Screening sheets that contain yttrium for a chosen minimum direct gap

Here 10 sheets that contain yttrium are screened for a minimum direct gap of 1.322 eV, with a tolerance of 0.100 eV, by calculating one candidate after the other with PBE+D3(BJ) in GPAW.

Earlier calculations already give the mean nearest-neighbour distance for every candidate, as listed here:

```
candidate                  form  mean nearest-neighbour distance (Å)
YScCl6                 2 layers                               2.5121
YBiTe3                 2 layers                               3.0351
YBi2SbS6               2 layers                               2.6721
YCl3               single layer                               2.6399
Y2Te2Se    parallel, Te over Te                               2.9592
YIO                    2 layers                               2.6097
Y2Se3                  2 layers                               2.7893
YBiSe2S                2 layers                               2.7850
YBr3               single layer                               2.7974
YSbI6                  2 layers                               3.0209
```

Among sheets that contain yttrium, earlier results indicate that a larger mean nearest-neighbour distance usually goes with a smaller minimum direct gap. That trend is used to guide the search.

1. For the first candidate, YIO, the calculated minimum direct gap is 3.780 eV.
2. The result is too high, so a crystal whose mean nearest-neighbour distance is larger comes next. That is YBr3 (2.7974 Å), which gives 4.051 eV.
3. This is a step away from the target for YBr3, which the rule of thumb did not predict, so the mean nearest-neighbour distance is not the whole story. The search continues with the remaining candidates. Being too high, this calls for a candidate with a mean nearest-neighbour distance that is larger. YBiTe3, at 3.0351 Å, gives 0.216 eV.
4. Drawing a straight line through the two most recent results suggests a mean nearest-neighbour distance near 2.9665 Å, so the next candidate is Y2Te2Se, with 2.9592 Å, which yields 1.341 eV.

This crystal fits the requirement, so no further candidates need to be checked.